The goal is the biaxial strain in the (001) plane at which CeYCo4Si4 (C2/m) has a strain normal to the plane of -0.9 %, to within 0.2 %. Runs use LDA in GPAW 26.7.0. The calculations can be run at -2, -1, +1 and +2 % and at no other settings.

A first run at +2 % yields -1.5 %. So far the result is too low. It is known that a crystal that is stretched in a plane usually gets thinner across it, so +1 % is the next setting to try. It gives -0.8 %. The result lies within the tolerance, and the search ends after two runs. By interpolation, the setting for exactly -0.9 % is about +1.14 %.